### Finding a crystal with a chosen maximum zone-centre phonon frequency without LO shift among crystals of three elements

Using VASP with LDA, we calculate the maximum zone-centre phonon frequency without LO shift of one candidate at a time until one of the 16 crystals of three elements comes within 20.00 cm⁻¹ of 204.00 cm⁻¹. Earlier calculations provide the mean nearest-neighbour distance for all candidates, listed here.

| candidate | mean nearest-neighbour distance (Å) |
|---|---|
| CsRe2P2 (I4/mmm) | 2.635 |
| ZrSnO4 (Cmmm) | 2.064 |
| ScInN2 (P4/mmm) | 2.258 |
| GePb2C (P3m1) | 2.416 |
| CuAuSb2 (Cmmm) | 2.741 |
| AgGaS2 (I-42d) | 2.320 |
| Ga2SbP (P-4m2) | 2.438 |
| NaTaO2 (P6_3/mmc) | 2.168 |
| Al2PN (P3m1) | 2.013 |
| LaTi3B (Pm-3m) | 2.383 |
| Cd2AsBr (R3m) | 2.596 |
| SnSiO4 (I-4m2) | 1.822 |
| LuAlO3 (R32) | 1.978 |
| CdPbSe2 (P3m1) | 2.676 |
| TiTaSi2 (Pmmm) | 2.565 |
| CoOsSb4 (P2/m) | 2.523 |

Among crystals of three elements, a larger mean nearest-neighbour distance has mostly gone with a lower maximum zone-centre phonon frequency without LO shift in earlier results. This tells us where to look first. We start with AgGaS2. Its maximum zone-centre phonon frequency without LO shift is 361.67 cm⁻¹. Too high. We therefore choose CoOsSb4, with a larger mean nearest-neighbour distance of 2.523 Å, and obtain 259.56 cm⁻¹. From the last two results, a straight line suggests a mean nearest-neighbour distance of roughly 2.633 Å. Among the candidates still open, CsRe2P2 is closest with 2.635 Å. It gives 405.96 cm⁻¹. The result for CsRe2P2 moved away from the target, against the rule of thumb. So mean nearest-neighbour distance is not all that counts, and we carry on with the search. To bring the result down, we pick a crystal with a larger mean nearest-neighbour distance, namely CuAuSb2 at 2.741 Å. The calculation gives 167.57 cm⁻¹. A linear estimate from the last two results points to a mean nearest-neighbour distance near 2.725 Å. The closest remaining candidate is CdPbSe2 (2.676 Å), which gives 187.89 cm⁻¹. That is within the tolerance, so this crystal is the one we wanted.